Finding the pressure at which MnNi (CsCl type) reaches a target density of states at the Fermi level

The density of states at the Fermi level of MnNi (CsCl type) depends on the pressure. Runs with r2SCAN in VASP 6.6.1 are used to find where it comes to 0.56 states/eV per atom, within 0.01 states/eV per atom. Runs can only be done at 0, 4, 8 and 16 GPa. Nothing in between is available.

A first run at 16 GPa gives a value of 0.60 states/eV per atom. With the first run at an extreme setting giving too high a value, there was only one way to go, and 4 GPa was run next, giving 0.54 states/eV per atom. The linear estimate from the last two runs puts the target near 8.0 GPa. We run at 8 GPa, the closest setting, and obtain 0.56 states/eV per atom. The target of 0.56 states/eV per atom is met within the tolerance, and the search finishes after three runs.